Which of 11 crystals of space group P6_322 has a density of 5.44 g/cm³, within 0.20 g/cm³? We calculate the density of one candidate at a time with PBEsol in Quantum ESPRESSO.

We already know the mean atomic mass for all candidates. Here are the values.

<table>
<tr><th>candidate</th><th>mean atomic mass (u)</th></tr>
<tr><td>NbAl5</td><td>38</td></tr>
<tr><td>Zr3C</td><td>71</td></tr>
<tr><td>CO2</td><td>15</td></tr>
<tr><td>SnO2</td><td>50</td></tr>
<tr><td>Zr3O</td><td>72</td></tr>
<tr><td>TaAl5</td><td>53</td></tr>
<tr><td>GeO2</td><td>35</td></tr>
<tr><td>SiO2</td><td>20</td></tr>
<tr><td>Al5Mo</td><td>38</td></tr>
<tr><td>ReO3</td><td>59</td></tr>
<tr><td>Nb3C2N</td><td>53</td></tr>
</table>

In earlier results for crystals of space group P6_322, candidates whose mean atomic mass is higher mostly have a density that is higher. This guides which one the search tries.

For ReO3, the first candidate, the calculation returns 8.57 g/cm³. Too high. We turn to GeO2, whose mean atomic mass is lower at 35 u, and obtain 3.29 g/cm³. On a straight line, the target sits at a mean atomic mass around 45 u. We pick SnO2, whose mean atomic mass of 50 u comes closest, and obtain 3.50 g/cm³. Too low. We turn to TaAl5, whose mean atomic mass is higher at 53 u, and obtain 5.48 g/cm³. With that, the search finds its crystal and ends.